The task is to find the biaxial strain in the (001) plane at which the density of YSc2In2N5 (Imm2) reaches 6.303 g/cm³, within 0.010 g/cm³. Each run is a PET-MAD-S 1.6 calculation in UPET. The workflow accepts -0.8, 0, +0.8 and +1.6 % as settings and no others.

At 0 %, the first run yields 6.372 g/cm³. The current value is too high. Since stretching a crystal usually lowers its density, the next run uses +1.6 %, which gives 6.225 g/cm³. From the last two runs, a linear estimate places the target at about +0.75 %. At +0.8 %, the nearest setting available, the result is 6.298 g/cm³. This is within the tolerance of the target, and the search ends after three runs.